For YScGaN3 (P3m1), we look for the biaxial strain in the (0001) plane at which the volume per atom equals 11.58 Å³ within a tolerance of 0.02 Å³. The answer is found by running PBEsol calculations in ABINIT 10.8.3 at several settings. Because runs are possible only at -2.25, -1.5, -0.75 and 0 %, any setting outside this list lies beyond what the data set can address.

The search begins at -1.5 %, where the result is 11.33 Å³.
The result up to here was too low. Given that stretching a crystal usually gives it more volume, the appropriate next setting was -0.75 %, and it gave 11.46 Å³.
Drawing a straight line through the two most recent results puts the target at about -0.06 %. The closest setting that can be used is 0 %, which gives 11.59 Å³.
That result lies close enough to the target of 11.58 Å³, and no further runs were needed.

The runs described above are summarised in the table that follows, listed in the order in which they were run.

```
strain (%)  volume per atom (Å³)
-1.5                       11.33
-0.75                      11.46
0                          11.59
```